## Searching over the biaxial strain in the (001) plane for a chosen volume per atom of Mg2ZnO3 (Immm)

Here the goal is a volume per atom of 10.196 Å³ for Mg2ZnO3 (Immm), within 0.030 Å³, and the setting to vary is biaxial strain in the (001) plane. All runs use PBEsol in SIESTA. Settings other than 0, +1.5, +3 and +4.5 % could not be run, so only those values are covered.

At 0 %, the first calculation comes out at 9.537 Å³.

Given that stretching a crystal usually gives it more volume and that the result is too low, +3 % is next. That run returned 9.973 Å³.

The last two results, joined by a straight line, hit the target at roughly +4.5 %. So next is +4.5 %, giving 10.206 Å³.

Close enough: the result is within tolerance, and three runs were needed in total.